The task here is to find the biaxial strain in the (111) plane at which Si7C (P-43m) has a density of 2.61 g/cm³, allowing 0.01 g/cm³ either way. The calculations use Tersoff in LAMMPS 22 Jul 2025. The settings at which I am able to carry out runs are -1.6, -0.8, 0, +0.8 and +1.6 %.

The first run, at +1.6 %, gives 2.50 g/cm³. My result is too low at this point. Since stretching a crystal usually lowers its density, the next setting should be +0.8 %. It gives 2.52 g/cm³. I am moving the right way but have not arrived yet. The next run, at 0 %, gives 2.55 g/cm³. A linear estimate based on the last two runs gives about -1.60 %. Since -1.6 % is the nearest setting available, I run it and find 2.61 g/cm³. This result lies within the tolerance of the target value, so no further run is needed.